The goal is a surface energy of 1.23 J/m², within 0.07 J/m². The candidates are 12 films that contain scandium. We compute them one by one using r2SCAN in VASP 6.6.1. We start from what earlier calculations give us. That is the mean nearest-neighbour distance of every candidate, listed below.

| candidate | crystal structure | film | mean nearest-neighbour distance (Å) |
|---|---|---|---|
| YScInN3(100) | C2/m | 9.8 Å | 2.16 |
| Sc3AlInN5(010) | Imm2 | 9.0 Å | 2.16 |
| ScBC(11-20) | P6_3/mmc | 5.8 Å | 1.89 |
| ScAl5N6(010) | C2/m | 4.4 Å | 2.02 |
| ScGaO3(001) | Pnma | 7.5 Å | 1.97 |
| ScAg(110) | CsCl type | 7.2 Å | 2.88 |
| Sc5GaN6(010) | C2/m | 9.4 Å | 2.08 |
| Sc2CO(10-10) | R-3m | 4.6 Å | 2.07 |
| ScInAu2(110) | Heusler | 7.1 Å | 2.89 |
| ScAuSi(11-20) | P-6m2 | 8.4 Å | 2.59 |
| ScTaO4(010) | P-1 | 5.1 Å | 1.94 |
| Sc5InN6(100) | C2/m | 6.8 Å | 2.22 |

Earlier results give us a hint for films that contain scandium. Those with a larger mean nearest-neighbour distance mostly have a lower surface energy. We let this guide the choice. First up is ScTaO4(010), which gives 2.05 J/m². Too high. We move to Sc5InN6(100), whose mean nearest-neighbour distance is larger at 2.22 Å. That gives 1.38 J/m². Above target. We go to ScAuSi(11-20), with its larger mean nearest-neighbour distance of 2.59 Å, and get 1.62 J/m². That is a step back. ScAuSi(11-20) moved away from the target, against the trend. So the mean nearest-neighbour distance alone does not decide it. Since the value is too high, the search turns to a larger mean nearest-neighbour distance, choosing ScAg(110) (2.88 Å). It gives 1.26 J/m². This meets 1.23 J/m² within the tolerance. So the search has found its crystal.